The share of S replaced by Se is adjusted until the mean nearest-neighbour distance of CdS (zinc blende) lies within 0.006 Å of 2.595 Å. Each run uses PET-OMat-S+D3(BJ) as implemented in UPET. Only the settings 0, 25, 50, 75 and 100 % are accessible in the calculations.

The first run, at 25 %, gives 2.557 Å.

Since the value is too low and one run gives no direction, the next run is at 75 %. It yields 2.591 Å.

The result meets the target of 2.595 Å within the tolerance. No further run is needed, and the search ends after two runs.